Selecting from crystals of space group Pmn2_1 by minimum optical phonon frequency

The question was which of 12 crystals of space group Pmn2_1 had a minimum optical phonon frequency of 33.69 cm⁻¹, within 5.00 cm⁻¹. The minimum optical phonon frequency was calculated for one candidate at a time with PBEsol in VASP.

Before the search, the bulk modulus of every candidate was available from earlier work, and these values were tabulated as follows.

```
candidate   bulk modulus (GPa)
NiRuGe2                    185
RuAsN                      240
Cd2TeSe                     46
FeNiSi2                    206
FePI                       105
GaAlN2                     196
LiAgH2                      50
PbSO4                       46
AlGa2SbAs2                  62
FeNiGe2                    177
CoNiB2                     304
HfGeO4                     228
```

The choice was guided by earlier results for crystals of space group Pmn2_1, in which a higher bulk modulus mostly went with a higher minimum optical phonon frequency.

Starting with HfGeO4, the minimum optical phonon frequency was found to be 92.19 cm⁻¹.

The value exceeded the target, and FePI, whose bulk modulus of 105 GPa was lower, was calculated next. It gave 116.69 cm⁻¹.

The calculation for FePI did not follow the rule of thumb and led away from the target, so the bulk modulus was not the only factor. Further candidates were then tried. To bring the value down, the search moved to a lower bulk modulus: PbSO4, with 46 GPa, gave 30.87 cm⁻¹.

It was thus the crystal the search had aimed at, and no further candidates were examined.